Among crystals of the WC type: a crystal with a target transverse speed of sound

The search is among 11 crystals of the WC type. The target is a transverse speed of sound of 1.71 km/s, within 0.10 km/s. Calculations are made singly, with PBE in VASP.

For each candidate, volume per atom has already been calculated. The results are given in the table.

```
candidate,volume per atom (Å³)
MgCd,22.15
CoRh,12.83
NbP,16.01
MoP,14.53
MgAl,19.41
CdAg,19.60
HfMn,17.90
HfS,17.17
MoSb,19.97
CdAu,19.68
CoCu,11.52
```

Earlier results for crystals of the WC type show that those with a larger volume per atom mostly have a lower transverse speed of sound. This is used to guide the choice. First, CdAu is calculated. The result is 1.14 km/s. The result is too low. A smaller volume per atom is therefore sought. HfMn is chosen (17.90 Å³), and it gives 1.64 km/s. This crystal is accordingly the one looked for, and no further crystals are examined.